We have 12 films that contain magnesium and want the one whose surface energy is 1.45 J/m², give or take 0.03 J/m². Using SevenNet-l3i5 in SevenNet 0.13.0, we compute the surface energy candidate by candidate. We start from known values. Earlier calculations give the following mean nearest-neighbour distances:

| candidate | crystal structure | film | mean nearest-neighbour distance (Å) |
|---|---|---|---|
| Mg5ZnO6(100) | C2/m | 12.7 Å | 2.1198 |
| Li2Mg(100) | Cmcm | 7.3 Å | 2.8360 |
| Mg2Zn3TeSe4(11-20) | R3m | 6.2 Å | 2.4920 |
| Mg5Te2S3(100) | I-4m2 | 6.4 Å | 2.5144 |
| Mg4ZnO5(110) | I4/m | 9.4 Å | 2.0353 |
| MgIn2N2(11-20) | R-3m | 10.0 Å | 2.1715 |
| MgZnCd2S2O2(110) | Amm2 | 8.7 Å | 2.0986 |
| MgZn2CdTe4(010) | Cm | 9.0 Å | 2.6781 |
| Mg2TeS(010) | Cm | 10.8 Å | 2.5187 |
| NaMgF3(100) | Pnma | 11.0 Å | 2.0334 |
| MgCd3Se3S(11-20) | R3m | 6.4 Å | 2.5565 |
| Ca2MgPdPt(100) | Imm2 | 4.3 Å | 2.6926 |

Among films that contain magnesium, a larger mean nearest-neighbour distance mostly goes with a lower surface energy, according to earlier results. That helps us pick the next candidate.

The first candidate, Ca2MgPdPt(100), comes out at 0.67 J/m². Below the target, so we choose Mg4ZnO5(110), whose mean nearest-neighbour distance of 2.0353 Å is smaller, and obtain 1.46 J/m². That is within the tolerance, so the search is over.